This part of the data set records a search for the biaxial strain in the (001) plane that brings the Drude plasma energy of V (bcc) to 8.37 eV, to within 0.01 eV, using calculations with PBE in SIESTA 5.4.2. The calculations start from crystal structures that had previously been relaxed with PBEsol. The settings available for runs are -1, -0.5, 0, +0.5 and +1 %, and each run uses exactly one of them.

Starting at 0 %, the value obtained is 8.42 eV. The value is above the target. Since one run alone does not tell in which direction to go, a second one follows at +1 %, giving 8.32 eV.

From a straight line through the previous two points, the target should lie at about +0.50 %. The run at +0.5 %, the closest setting available, returns 8.37 eV. This is within the tolerance of the target, so the search ended here after three runs.